The task was to find which of 10 crystals of space group Cm that contain sulfur has a band gap of 1.406 eV, within 0.050 eV. The band gap was calculated for one candidate at a time with optB88-vdW in VASP 6.6.1. Before these calculations, all structures were relaxed with PBEsol. The mean atomic mass of each candidate was already known and is listed below.

| candidate | mean atomic mass (u) |
|---|---|
| Sn2TeS | 99 |
| Ge5Te2Se2S | 81 |
| CsK3SeS5 | 49 |
| CsK3Se2S4 | 54 |
| Cd5HgTe5S | 119 |
| Cd5PbSe3S3 | 92 |
| Cs4V2S5 | 72 |
| Cd2Sn2SeS3 | 80 |
| Cs4Cr2S5 | 72 |
| CsK3S6 | 44 |

Previous results for crystals of space group Cm that contain sulfur had shown that a higher mean atomic mass was mostly accompanied by a smaller band gap, and the next pick was based on this.

1. The first candidate was CsK3Se2S4, with a band gap of 1.147 eV.
2. With the result too low, the search moved to a lower mean atomic mass: CsK3S6 (44 u), which gave 1.406 eV.

This crystal matched the requirement, and the search ended after two runs.